Looking through crystals that contain gallium for a given volume per atom

We have 9 crystals that contain gallium and want one whose volume per atom is 23.946 Å³, give or take 0.500 Å³. We calculate the volume per atom for one candidate after another with PBEsol in VASP. We start with what we have, the mean atomic mass of every candidate:

| candidate | structure | mean atomic mass (u) |
|---|---|---|
| LuGaO3 | Imm2 | 59 |
| AlGaIn2N4 | Cmmm | 48 |
| YScGa2N4 | P-42m | 41 |
| LuGa2InO6 | R3 | 53 |
| Ga4W | Immm | 93 |
| Al3Ga2InAs3P3 | P1 | 54 |
| GaFeCo2 | Heusler | 61 |
| Ti2GaRh | Pmmm | 67 |
| AlGa2Sb3 | Cm | 89 |

Among crystals that contain gallium, a higher mean atomic mass mostly goes with a larger volume per atom, judging by earlier results. That guides our choice here.

We begin with LuGaO3 and get 10.986 Å³. Too low. We move to a higher mean atomic mass and take AlGa2Sb3, whose mean atomic mass is 89 u. It gives 28.846 Å³. Too high. We move to a lower mean atomic mass and take Ti2GaRh, whose mean atomic mass is 67 u. It gives 14.716 Å³. Look at what the three runs give us. Together with the search rule, they say the crystal we want has a mean atomic mass between 67 u and 89 u, with 23.946 Å³ as the aim. No candidate we have not tried yet lands in that range, so the search stops here. The nearest value belongs to AlGa2Sb3, at 28.846 Å³.